**How the volume per atom of HfTaNb2N4 (Pmm2) depends on biaxial strain in the (001) plane**

I ran LDA in VASP to find the biaxial strain in the (001) plane at which HfTaNb2N4 (Pmm2) reaches a volume per atom of 10.27 Å³. The tolerance was 0.01 Å³. Any run would have to use one of -1.5, -1, -0.5 and 0 %.

Starting at 0 %, I got 10.48 Å³. The current value is too high. The relevant fact here is that stretching a crystal usually gives it more volume. Following it, the next setting is −1 %. That run gives 10.34 Å³.

From the last two runs, a linear estimate gives about −1.50 %. The closest available choice is −1.5 %. The result there is 10.27 Å³. That is within the tolerance, so the search stops here.